Here the task is to find the share of In replaced by Al that brings the lattice parameter a of InO (I4/mmm) to 3.791 Å, with a tolerance of 0.020 Å. The runs are done with SG4 in VASP 6.6.1. Keep in mind that the only settings I am able to compute are 0, 25, 50, 75 and 100 %.

My first calculation is at 50 %. It gives 3.635 Å.

This falls short of the target. To see which way the value moves, I add a run at 25 % and get 3.793 Å.

That meets the target 3.791 Å within the tolerance, and I stop.